**TaS2 (P6_3/mmc): reaching a target lattice parameter c by varying the pressure**

Which pressure gives TaS2 (P6_3/mmc) a lattice parameter c of 11.57 Å? A result within 0.05 Å counts as a hit. Runs are made with PBE+rVV10L in VASP. Settings in between cannot be run. The allowed settings are 0, 1.5, 3 and 6 GPa.

The first run is at 0 GPa. It gives 12.48 Å.

The last result was too high. The next step follows from the fact that pressure usually shortens the lattice parameters. We therefore try 1.5 GPa. The run gives 12.13 Å.

By a straight line through the last two points, the target lies at about 3.9 GPa. We run at 3 GPa, the nearest setting. This gives 11.90 Å.

A linear estimate from the last two runs points to about 5.2 GPa. We take the nearest setting, 6 GPa. The result is 11.58 Å.

The result agrees with 11.57 Å within the tolerance. The search ends after four runs.